Screening crystals that contain yttrium by isotopically pure lattice thermal conductivity at 300 K

Among 11 crystals that contain yttrium, I looked for one with an isotopically pure lattice thermal conductivity at 300 K of 8.46 W/(m K), within 0.30 W/(m K), calculating the isotopically pure lattice thermal conductivity at 300 K with PET-OMAD-S in UPET for one candidate at a time.

From earlier calculations, the Debye temperature of every candidate is already known. The values are as follows.

```json
[
  {"candidate": "KYS2 (R-3m)", "elastic Debye temperature (K)": 339.73},
  {"candidate": "YTlTe2 (R-3m)", "elastic Debye temperature (K)": 176.59},
  {"candidate": "YScN2 (Pmmn)", "elastic Debye temperature (K)": 710.97},
  {"candidate": "YScAl2N4 (P2/m)", "elastic Debye temperature (K)": 743.77},
  {"candidate": "YSc3InN5 (R3m)", "elastic Debye temperature (K)": 671.40},
  {"candidate": "YTlSe2 (R-3m)", "elastic Debye temperature (K)": 203.02},
  {"candidate": "Y2O3 (P-3m1)", "elastic Debye temperature (K)": 413.92},
  {"candidate": "YScInN3 (P3m1)", "elastic Debye temperature (K)": 557.52},
  {"candidate": "YScIn2N4 (P2/m)", "elastic Debye temperature (K)": 522.51},
  {"candidate": "YScAl2N4 (R-3m)", "elastic Debye temperature (K)": 768.31},
  {"candidate": "YNiSb (half-Heusler)", "elastic Debye temperature (K)": 341.25}
]
```

The search was guided by a trend seen in earlier results for crystals that contain yttrium, namely that a higher Debye temperature mostly comes with a higher isotopically pure lattice thermal conductivity at 300 K. The search began with YTlSe2, which gave 1.24 W/(m K). The result being too low, the next candidate was YScN2, which has a higher Debye temperature (710.97 K). It gave 9.96 W/(m K). On a straight line through the two latest results, the target corresponds to a Debye temperature of about 623.59 K. Among the remaining crystals, YSc3InN5 is closest at 671.40 K. It gave 9.33 W/(m K). From a linear estimate through the last two results, a Debye temperature of about 616.76 K would be needed. The nearest candidate left was YScInN3, at 557.52 K, giving 8.45 W/(m K). That result identifies the crystal I was looking for, and no further candidates were examined.